The density of AlGaInP3 (P3m1) is to reach 3.698 g/cm³ within 0.008 g/cm³. The biaxial strain in the (0001) plane needed is found by calculations with r2SCAN in the unnamed plane-wave code. Runs are possible only at 0, +1, +2 and +3 %.

First run at 0 % gives 3.808 g/cm³. The value so far is too high. Since stretching a crystal usually lowers its density, the next setting is +1 %, which gives 3.751 g/cm³.

The last two runs, joined by a straight line, put the target near +1.9 %. At +2 %, the closest setting available: 3.696 g/cm³. That matches 3.698 g/cm³ within tolerance, and the search stops here, after three runs.

Each run above, listed in sequence:

| strain (%) | density (g/cm³) |
|---|---|
| 0 | 3.808 |
| 1 | 3.751 |
| 2 | 3.696 |